Using LDA in SIESTA 5.4.2, I vary the biaxial strain in the (10-10) plane until the density of Al2PN (P3m1) is 2.71 g/cm³ to within 0.01 g/cm³. I can only run the calculations at -1.2, 0, +1.2 and +2.4 %.

First setting tried: 0 %. Result: 2.80 g/cm³. The current value is too high, and stretching a crystal usually lowers its density. That points me to +1.2 %, which came out at 2.75 g/cm³. The last two runs, joined by a straight line, point to about +2.2 %. The closest I can take is +2.4 %, which gives 2.71 g/cm³. +2.4 % gives 2.71 g/cm³ and meets the target of 2.71 g/cm³. Total: three runs.